To find a crystal among 8 crystals of space group R-3m whose elastic constant C11 is 353.52 GPa, within 10.00 GPa, we run PET-OMat-S calculations in UPET 0.3.1 for one candidate at a time. Earlier calculations provide the volume per atom of each candidate, and we list these values here.

```
candidate   volume per atom (Å³)
NiPtSi4                     14.9
Zr5C2N3                     12.5
In2Ni3Cu3                   13.6
Li4InAgGe2                  16.3
TiAl2Rh                     15.5
InBiN2                      15.0
ZnGeN2                       9.9
Ge5TeSe2S2                  22.5
```

The choice is guided by a trend seen in earlier results for crystals of space group R-3m: a larger volume per atom mostly comes with a lower elastic constant C11.

1. The search opens with Li4InAgGe2, whose elastic constant C11 is 81.95 GPa.
2. The result is too low. Following the rule of thumb, we pick Zr5C2N3, which has a smaller volume per atom of 12.5 Å³, and obtain 420.44 GPa.
3. From a linear estimate based on the last two candidates, a volume per atom of about 13.3 Å³ should meet the target. The nearest remaining crystal is In2Ni3Cu3, with 13.6 Å³, and its result is 202.67 GPa.

A search of this kind can end without a result, and this one did. The rule that steered the search, together with the values already obtained, places the wanted volume per atom between 12.5 Å³ and 13.6 Å³. None of the remaining candidates lies in that interval, and the closest result, 420.44 GPa, belonged to Zr5C2N3.